The question addressed here is what biaxial strain in the (100) plane gives IrRu3 (Imm2) a mean nearest-neighbour distance of 2.679 Å, allowing a deviation of 0.002 Å. It is answered by calculations with CHGNet 0.3.0 in the chgnet package. The available settings are limited to -1.6, -0.8, 0, +0.8 and +1.6 %.

The first run, at 0 %, gives 2.652 Å. So far the value is too low. It is known that stretching a crystal usually moves its atoms apart. The search therefore continues with +0.8 %, and the result is 2.667 Å. From a linear estimate based on the last two runs, about +1.44 % is expected to give the target. The calculation is therefore run at +1.6 % and returns 2.679 Å. As this lies within the tolerance around the target value, 2.679 Å, the search stops here after three runs.